Search over 8 crystals of space group I4/mmm for a bulk modulus of 301 GPa, within 9 GPa. Method: GFN1-xTB. Program: tblite 0.8.0. One candidate per run.

From earlier calculations, the candidates have the following values of volume per atom.

\begin{tabular}{lr}
\hline
candidate & volume per atom (Å³) \\
\hline
CdPb4Se5 & 25.942 \\
ZnPb4Se5 & 25.534 \\
TaNb6 & 18.745 \\
Cu3AuCl4 & 18.161 \\
C & 5.858 \\
Cu5Cl4F & 16.916 \\
TaW6 & 16.775 \\
Nb7V & 17.655 \\
\hline
\end{tabular}

For crystals of space group I4/mmm, earlier results indicate that the bulk modulus is mostly lower where the volume per atom is larger. The search uses this to decide which candidate to try.

1. Starting with ZnPb4Se5 gives a bulk modulus of 76 GPa.
2. This is too low. The next candidate is Cu5Cl4F, whose volume per atom is smaller, at 16.916 Å³. It gives 71 GPa.
3. The rule of thumb fails for Cu5Cl4F. Its result lies further from the target. Other things than the volume per atom matter too. Search continues. Since the value lay below the target, the next candidate was C, which has a smaller volume per atom of 5.858 Å³, and its calculation returned 493 GPa.
4. This is too high. The next candidate is TaW6, whose volume per atom is larger, at 16.775 Å³. It gives 303 GPa.

This crystal meets the target. Done.